The target is an electron affinity of 5.2 eV, within 0.1 eV. The candidates are 12 films that contain germanium. They are calculated one after the other with PBEsol in Quantum ESPRESSO 7.5. The table lists the mean nearest-neighbour distance of each candidate from earlier calculations.

```
candidate,crystal structure,film,mean nearest-neighbour distance (Å)
Si2GeC(11-20),P3m1,6.8 Å,1.990
HfPtGe(110),half-Heusler,10.8 Å,2.585
TiSiGeC(11-20),P3m1,5.4 Å,2.010
Sc2GeTe3Se(100),Imm2,11.4 Å,2.676
GeTe(11-20),R3m,8.3 Å,2.773
Cu2GeSe3(100),Imm2,4.0 Å,2.315
Sc2GeTe4(100),I-4m2,14.6 Å,2.805
Al2Ge2O7(001),C2/c,9.1 Å,1.749
Al4GeO8(001),C2/m,15.1 Å,1.791
SiGeO4(100),Cmmm,12.1 Å,1.769
GeSnO4(100),P-42_1m,4.6 Å,1.809
Ge2SiN4(010),P2_1/m,4.5 Å,1.733
```

Earlier work on films that contain germanium links mean nearest-neighbour distance to electron affinity. A larger mean nearest-neighbour distance mostly comes with a smaller electron affinity. The choice of candidates follows this.

The first candidate is Al4GeO8(001). Its electron affinity comes out at 4.6 eV. Since the result is too low, the next choice is Ge2SiN4(010), with a smaller mean nearest-neighbour distance of 1.733 Å. The calculation gives 5.5 eV. Above target. We move to a larger mean nearest-neighbour distance and calculate SiGeO4(100), at 1.769 Å. This gives 5.2 eV. This is within the tolerance. The search is complete.